Finding the biaxial strain in its plane that gives MgAl2H8 (single layer) a target electron affinity

For MgAl2H8 (single layer), the biaxial strain in its plane is varied until the electron affinity reaches 2.93 eV within 0.01 eV. Each run is an r2SCAN calculation in VASP 6.6.1. Results are available for 0, +0.5, +1 and +1.5 %, and nowhere in between.

The search opens with a run at 0 %, which gives 2.78 eV. Starting from an end of the range produced a value that was too low, so all remaining candidates lie on one side. Next in line is +1 %, with a result of 2.88 eV.

By a linear estimate from the last two runs, the target lies at about +1.50 %. Running at +1.5 %, the nearest available setting, gives 2.93 eV. This is within the tolerance, so the search ends here.